Candidates from films that contain germanium with a prescribed ionisation energy

We sought, among 12 films that contain germanium, a crystal with an ionisation energy of 7.06 eV, within 0.09 eV. The ionisation energy was calculated for one candidate at a time with r2SCAN in VASP 6.6.1.

The following table lists, for each candidate, the band gap established in earlier calculations.

| candidate | crystal structure | film | band gap (eV) |
|---|---|---|---|
| Ge2SnTe2Se(11-20) | P3m1 | 6.3 Å | 0.820 |
| SiGe2(101) | I4_1/amd | 3.9 Å, H-capped | 2.273 |
| Si2GeSnC2(010) | Cm | 6.9 Å | 0.367 |
| Si3Ge2C(11-20) | P3m1 | 3.6 Å | 0.773 |
| GeO2(110) | rutile | 12.5 Å | 2.231 |
| Al2Ga2GeO8(001) | C2/m | 22.9 Å | 2.158 |
| Si2Ge2SnC(11-20) | P3m1 | 7.6 Å | 0.156 |
| CdCu2GeSe4(100) | I-42m | 14.3 Å | 0.775 |
| MgGeP2(110) | I-42d | 4.1 Å | 1.621 |
| ZnCu2GeSe2S2(110) | Pmn2_1 | 10.0 Å | 1.276 |
| GeSn2Te2Se(11-20) | P3m1 | 6.4 Å | 0.699 |
| SiGeSn(11-20) | P3m1 | 8.3 Å, H-capped | 1.291 |

Among films that contain germanium, a larger band gap has in earlier results mostly gone with a higher ionisation energy. The selection of candidates was guided accordingly. The first candidate is Ge2SnTe2Se(11-20), for which the ionisation energy comes out at 5.07 eV. The result is under the target, so we moved to Al2Ga2GeO8(001), a crystal with a larger band gap (2.158 eV). Its value is 7.00 eV. Its value matches the target of 7.06 eV within the tolerance, so this is the crystal being looked for.